Using PET-MAD-S 1.6 in UPET, we calculate the mean nearest-neighbour distance of 11 crystals of space group I4/mmm one at a time until one comes to 2.2325 Å, within 0.0400 Å.

The mean atomic mass is already known for every candidate and is listed below.

```
candidate,mean atomic mass (u)
Al4CuW,59
GaPb4,180
TiTa2N3,75
Pb5Te4Se,163
BaRh2P2,81
Rb4SrMgZn2F12,41
Ta2NbC3,82
Lu2Sc2AsP3,76
Hf2Ag,155
BaRh2Sb2,117
BaRh2As2,99
```

We choose with a rule drawn from earlier results for crystals of space group I4/mmm: a higher mean atomic mass mostly means a larger mean nearest-neighbour distance. We start with GaPb4, whose mean nearest-neighbour distance comes out as 3.3220 Å. Too high. The next candidate, Al4CuW, has a lower mean atomic mass (59 u) and gives 2.5818 Å. To bring the value down, we pick Rb4SrMgZn2F12, whose mean atomic mass of 41 u is lower. This yields 2.1990 Å. This is the crystal we were looking for, and the search ends here.